## Search over strain along [010] under uniaxial stress for a target density of VPt (Pmma)

Calculations (PBEsol, the unnamed code) are used to find at which strain along [010] under uniaxial stress the density of VPt (Pmma) equals 14.686 g/cm³, to within 0.010 g/cm³. The available settings are limited to -1.6, -0.8, 0, +0.8 and +1.6 %.

Starting at 0 %, a value of 14.818 g/cm³ is found.

Result so far: too high. It is known that stretching a crystal usually lowers its density. Accordingly, +0.8 % was run next and gave 14.750 g/cm³.

The linear estimate is about +1.55 %. Nearest setting: +1.6 %. Result: 14.684 g/cm³.

This is within the tolerance, and the search ends.